### Searching crystals that contain indium for a wanted shear modulus

The question is which of 9 crystals that contain indium reaches a shear modulus of 46 GPa within 3 GPa. Each candidate gets its own SevenNet-0 calculation in SevenNet. From earlier calculations I already have the volume per atom for every candidate, listed below.

```
candidate,volume per atom (Å³)
In2NiAgPd (P3m1),18.517
YSc2AlInN5 (C2/m),11.894
In2CuAg4Pd (Pmm2),17.720
In5Sb3P2 (I-4m2),32.302
Sc3In2N5 (R-3m),11.978
AlGaIn2Cd2O8 (C2/m),12.891
AlGaIn2S6 (Cm),21.922
ScInN2 (P-4m2),15.302
InCu2Sb (P-6m2),19.333
```

For crystals that contain indium, earlier results suggest that the shear modulus is mostly lower when the volume per atom is larger. I pick the next candidate with this in mind. The first run, on AlGaIn2S6, gives 21 GPa. Too low, so I move to a smaller volume per atom and pick In2CuAg4Pd (17.720 Å³). The result is 16 GPa. With In2CuAg4Pd the value went the wrong way, contrary to the rule of thumb. The volume per atom alone does not decide it, and I go on. To bring the value up I go to a smaller volume per atom: YSc2AlInN5 at 11.894 Å³ gives 92 GPa. Drawing a straight line through the two most recent results, the target corresponds to a volume per atom of roughly 15.420 Å³. Of the candidates left, ScInN2 (15.302 Å³) is nearest, and its result is 47 GPa. This crystal meets the target within the tolerance, and I stopped after four runs.